This memo tracks a search: for GaAs (zinc blende), what strain along [111] under uniaxial stress brings the density to 5.00 g/cm³ within 0.01 g/cm³? Each run uses revPBE in GPAW. The choice is restricted to the settings we can actually run, which are -4.5, -3, -1.5 and 0 %.

First up is 0 %, giving 4.91 g/cm³.

So far the result is too low. We know that stretching a crystal usually lowers its density, so that points to -3 % as the next setting. It gives 5.00 g/cm³.

Close enough to the target of 5.00 g/cm³, so we are done after two runs.